Question: which of these 9 crystals of the Cu3Au type reaches a maximum instantaneous d-shell moment of 1.64 μB, within 0.10 μB? We answer it with PBEsol+DMFT in w2dynamics 1.1.5 on the bands of Quantum ESPRESSO 7.5, one candidate per run. We did not relax the structures with the same method. The relaxation was done before, with r2SCAN. DMFT describes the paramagnet at 600 K. For each candidate, the maximum lasting d-shell moment is known from earlier work. Here are the values.

| candidate | max. lasting moment of a d shell (μB) |
|---|---|
| Ni3Sn | 0.092 |
| FePd3 | 3.017 |
| MnAu3 | 3.942 |
| Ni3Si | 0.066 |
| MnCu3 | 3.644 |
| Ni3Ge | 0.082 |
| Ni3Pd | 0.454 |
| NiPt3 | 0.484 |
| Ni3Pb | 0.102 |

Earlier results for crystals of the Cu3Au type show a pattern. Those with a larger maximum lasting d-shell moment mostly have a larger maximum instantaneous d-shell moment. This guides our choice.

Candidate 1 is Ni3Sn. We get a maximum instantaneous d-shell moment of 0.99 μB. This falls short. We try NiPt3, with a larger maximum lasting d-shell moment of 0.484 μB. It gives 1.08 μB. A straight line through the last two results reaches the target at a maximum lasting d-shell moment of about 2.923 μB. The nearest remaining candidate is FePd3, with 3.017 μB. We get 3.12 μB. Result of the search: none. The wanted crystal should have a maximum lasting d-shell moment above 0.484 μB and below 3.017 μB. This follows from the search rule and the results so far. But no candidate we have not yet tried is in that range. The closest we got was 1.08 μB, for NiPt3.